Choosing from crystals of space group Cc that contain oxygen on the basis of mean nearest-neighbour distance

The task is to find, among 14 crystals of space group Cc that contain oxygen, one with a mean nearest-neighbour distance of 1.43 Å to within 0.03 Å. Candidates are calculated one by one with PBEsol in VASP. Each candidate's mean atomic mass, known beforehand, is given in the table below.

```
candidate,mean atomic mass (u)
SiGeSb2O,72.0
LiNbSO2,32.8
SiCO4,17.3
PNO,20.3
Ge2N2O,37.9
Na4GeO3,26.6
SnO2,50.2
Mg2HfSiO6,35.1
NaH3SO5,13.8
SiGeN2O,28.9
ScBiO3,60.4
AsNO,35.0
SbNO,50.6
NbVO5,32.0
```

Earlier results for crystals of space group Cc that contain oxygen show that those with a higher mean atomic mass mostly have a larger mean nearest-neighbour distance. This guides the choice of candidate.

Starting with Ge2N2O, one obtains 1.80 Å.

The value lies above the target, so NaH3SO5, whose mean atomic mass of 13.8 u is lower, is calculated next, giving 1.33 Å.

Drawing a straight line through the two latest results gives a mean atomic mass of roughly 18.9 u. PNO, with 20.3 u, is nearest among those remaining and returns 1.58 Å.

Linear estimation from the last two results points to a mean atomic mass near 16.4 u. SiCO4, whose mean atomic mass is 17.3 u, is the closest left, and it gives 1.42 Å.

As the value meets the target of 1.43 Å within the tolerance, the search ends with this crystal.